### Finding the biaxial strain in the (001) plane at which GeSnSeS (P2_1/m) reaches a target strain normal to the plane

The strain normal to the plane of GeSnSeS (P2_1/m) depends on the biaxial strain in the (001) plane. Using rev-vdW-DF2 in Quantum ESPRESSO 7.5, we search for the setting that brings it to -0.480 %, within 0.080 %. The setup permits calculations at -2, -1, +1 and +2 %, and no other values can be chosen.

Starting at -2 %, the value comes out as 0.774 %. Because the current value is too high and a crystal that is stretched in a plane usually gets thinner across it, the setting is moved accordingly. The run at -1 % gives 0.428 %. A linear estimate from the last two runs places the target near +1.6 %. We therefore run at +2 %, the closest setting available, and obtain -0.912 %. According to a straight line through the last two points, the target lies at roughly +1.0 %. At +1 %, the nearest available setting, the value is -0.447 %. The result falls within the tolerance, and the search stops after four runs.